## Finding the biaxial strain in the (0001) plane that gives P (R-3m) a chosen extinction coefficient at 589 nm

Goal: an extinction coefficient at 589 nm of 3.812 for P (R-3m), within 0.020, by choosing the biaxial strain in the (0001) plane. Method: rev-vdW-DF2, run in VASP. Only the settings -3, -2, -1 and 0 % are open to us.

At 0 %, the first run yields 3.950. The first run used an extreme setting. Its value is too high. Only settings on one side remain. The next run uses −2 %. It gives 3.673. The last two runs define a straight line. That line hits the target at roughly −1.0 %. The run at −1 %, the nearest setting, gives 3.801. The result is close enough to 3.812. The search is complete after three runs.